The task is to find the biaxial strain in the (001) plane that brings the volume per atom of TiTa2Co8Ir (Cm) to 12.62 Å³. A deviation of up to 0.04 Å³ is accepted. We use PET-OMat-S in UPET 0.3.1. We can compute results at -2, -1, 0, +1 and +2 %, and at no other setting.

We start at 0 %. The result is 12.25 Å³. The current result is too low. Because stretching a crystal usually gives it more volume, the search turned to +1 %, which gave 12.44 Å³. A straight line through the last two runs reaches the target at about +1.9 %. The nearest available setting is +2 %. It gives 12.63 Å³. This is within the tolerance, and the search ends.